## Selecting from films that contain tungsten a crystal with a wanted surface energy

Find, among 11 films that contain tungsten, one with a surface energy of 2.70 J/m² within 0.09 J/m². Each candidate is calculated in turn with PBE in Quantum ESPRESSO 7.5.

Start from mean nearest-neighbour distance, known for each candidate from earlier calculations.

```
candidate     crystal structure    film  mean nearest-neighbour distance (Å)
WMo2(11-20)               P-3m1   6.7 Å                                2.676
WMo(100)                   Cmmm   4.8 Å                                2.666
VWN2(100)                  Imm2   5.7 Å                                2.025
TaWMo(010)                 Fmm2   6.9 Å                                2.735
WSiC2(11-20)                R3m   7.8 Å                                1.897
HfWN2(11-20)              P-6m2   7.3 Å                                2.085
W2Si3Ge(010)               Amm2   9.2 Å                                2.541
TaW2Mo2(110)             I4/mmm   9.0 Å                                2.673
NbW(010)                   Cmmm   4.6 Å                                2.684
TaW2(010)                  Fmmm  11.5 Å                                2.744
ZnWO4(001)                 P2/c   5.0 Å                                1.816
```

Use the trend found earlier for films that contain tungsten: a larger mean nearest-neighbour distance mostly means a higher surface energy. The first candidate is W2Si3Ge(010), with a surface energy of 2.06 J/m². Since the value is too low, TaW2(010) follows, its mean nearest-neighbour distance being larger at 2.744 Å. It yields 2.99 J/m². The last two results, on a straight line, meet the target at a mean nearest-neighbour distance of about 2.681 Å. Nearest among those left: NbW(010), 2.684 Å, giving 2.65 J/m². This is the one looked for. It agrees with 2.70 J/m² within the tolerance.